The maximum zone-centre phonon frequency without LO shift across crystals with the rock-salt structure: locating a target value

Objective: one of 15 crystals with the rock-salt structure with a maximum zone-centre phonon frequency without LO shift of 300.50 cm⁻¹, to within 20.00 cm⁻¹. Method: PET-OMat-S in UPET, one candidate per run.

Earlier calculations give the bulk modulus of each candidate:

```
candidate  bulk modulus (GPa)
NbN                     268.9
ZnTe                     56.3
MnS                      61.1
NbC                     283.6
InAs                     64.2
LaBi                     46.4
CdSe                     61.8
TiC                     241.0
CdTe                     41.9
ScSb                     63.9
HgTe                     51.5
BaTe                     28.0
BaSe                     35.3
LaO                     120.1
YSb                      59.1
```

The selection is guided by earlier results for crystals with the rock-salt structure: in these, bulk modulus and maximum zone-centre phonon frequency without LO shift mostly increase together.

For NbN, the first candidate, the calculated maximum zone-centre phonon frequency without LO shift is 329.30 cm⁻¹. The next candidate, TiC, has a lower bulk modulus of 241.0 GPa, chosen because the last result was too high. Its result is 465.56 cm⁻¹. Contrary to the rule, the result for TiC is further from the target. Bulk modulus therefore does not fully control the result. Since the result is too high, the next candidate has a lower bulk modulus. LaO, with 120.1 GPa, gives 310.11 cm⁻¹. The crystal therefore matches the target of 300.50 cm⁻¹ within tolerance, after three runs.